Among 13 crystals of three elements, we search for one with an elastic constant C44 of 16 GPa, within 3 GPa. Candidates are calculated one at a time with PET-OMat-S in UPET 0.3.1. From earlier calculations, the candidates have the following volumes per atom.

\begin{tabular}{lr}
\hline
candidate & volume per atom (Å³) \\
\hline
Ga5BP6 (P3m1) & 19.28 \\
Ag3PTe4 (I-42m) & 31.31 \\
AgGaS2 (P-4m2) & 22.04 \\
Mg2AgGe (F-43m) & 19.49 \\
YCoS3 (cubic perovskite) & 17.92 \\
Ti2NiW (P4/mmm) & 14.87 \\
HfMoC (P3m1) & 14.18 \\
TaV4N5 (P-6m2) & 9.12 \\
Al2GaAs3 (I-4m2) & 23.63 \\
In2MoO6 (P-31m) & 12.22 \\
NiCuRu4 (P-3m1) & 13.22 \\
Mg6AuPd (P4/mmm) & 19.00 \\
Co3PdSi4 (R3) & 11.69 \\
\hline
\end{tabular}

In crystals of three elements, earlier results link a larger volume per atom mostly to a lower elastic constant C44. This trend guides which candidate comes next.

The search begins with NiCuRu4, at 90 GPa. Since the value exceeds the target, AgGaS2 follows, with a larger volume per atom (22.04 Å³) and a result of 30 GPa. A straight line through the last two points meets the target at a volume per atom of about 24.10 Å³, so Al2GaAs3 (23.63 Å³) is next. It gives 51 GPa. The rule of thumb fails for Al2GaAs3, whose result moved away from the target. So the volume per atom alone does not determine the outcome. The search continues. To lower the result, Ag3PTe4 is chosen for its larger volume per atom of 31.31 Å³. It gives 18 GPa. This lies within tolerance, so this crystal is the one sought.